## A crystal with a wanted minimum direct gap among crystals of three elements

Problem: which of 12 crystals of three elements has a minimum direct gap of 10.988 eV, within 0.200 eV? The minimum direct gap is calculated for one candidate at a time with HSE06 in VASP 6.6.1. The crystal structures used here had previously been relaxed with PBEsol. Already available for each candidate is its mean atomic mass, as listed here.

| candidate | mean atomic mass (u) |
|---|---|
| TiGe2O6 (C2/c) | 32.1 |
| LiBF4 (Cmcm) | 15.6 |
| ZnSiN2 (R3m) | 30.4 |
| NaYS2 (R-3m) | 44.0 |
| GaAl3As4 (P3m1) | 56.3 |
| SrZn2P2 (P-3m1) | 56.1 |
| Li7BiO6 (R3) | 25.3 |
| TiSnO3 (P4mm) | 42.9 |
| AlBiS3 (R3c) | 66.4 |
| Pb3TeSe2 (P-3m1) | 151.2 |
| Ga2BAs3 (P3m1) | 62.5 |
| MgHgO2 (P3m1) | 64.2 |

For crystals of three elements, a higher mean atomic mass mostly goes with a smaller minimum direct gap, as earlier results show. We use this to choose.

A first calculation on MgHgO2 returns 0.963 eV. Too low, then. Next is LiBF4, whose mean atomic mass of 15.6 u is lower, and it yields 10.955 eV. Here we have found the crystal in question, and no further run is needed.